Searching crystals that contain aluminium for a crystal with a chosen minimum direct gap

One of 12 crystals that contain aluminium is wanted with a minimum direct gap of 1.8 eV, within 0.1 eV. Candidates are calculated one at a time with PBE+D3(BJ), using CP2K 2026.2. The table below gathers the volume per atom of each candidate, taken from earlier calculations.

| candidate | structure | volume per atom (Å³) |
|---|---|---|
| AlB7As8 | Imm2 | 18.606 |
| AlGa2P3 | I-4m2 | 20.331 |
| AlB3N4 | Imm2 | 10.201 |
| Al4C3 | R-3m | 11.264 |
| AlSb | wurtzite | 29.160 |
| AlGaIn2N4 | R3m | 13.439 |
| AlIn2As3 | I-4m2 | 26.691 |
| AlInAsP | P3m1 | 24.291 |
| AlIn2P3 | I-4m2 | 23.757 |
| LiAlBr2Cl2 | Cm | 22.340 |
| AlGa3P4 | R3m | 20.340 |
| LiAlH4 | I4_1/a | 8.211 |

In earlier calculations on crystals that contain aluminium, a larger volume per atom has mostly been accompanied by a smaller minimum direct gap, which gives the search a sensible direction. For AlIn2P3, the first crystal tried, the result is 1.3 eV. The result falls short, which calls for a crystal with a smaller volume per atom. The choice falls on AlGa3P4, at 20.340 Å³, and the calculation gives 1.8 eV. This is within the tolerance of the target value, so this crystal is the answer.